**Finding the biaxial strain in the (0001) plane that gives YAuO2 (P6_3/mmc) a target density**

Which biaxial strain in the (0001) plane brings the density of YAuO2 (P6_3/mmc) to 7.496 g/cm³, within 0.020 g/cm³? PBE calculations in CP2K give the answer. Settings are limited to -1.5, 0, +1.5 and +3 %.

The search starts at 0 %, which gives 7.784 g/cm³. The current result is too high. This points to +1.5 %, because stretching a crystal usually lowers its density, and the run at +1.5 % gives 7.632 g/cm³. A straight line through the two latest runs hits the target at about +2.8 %. At +3 %, the nearest available setting, the result is 7.486 g/cm³. This is within tolerance of the target, so the search ends.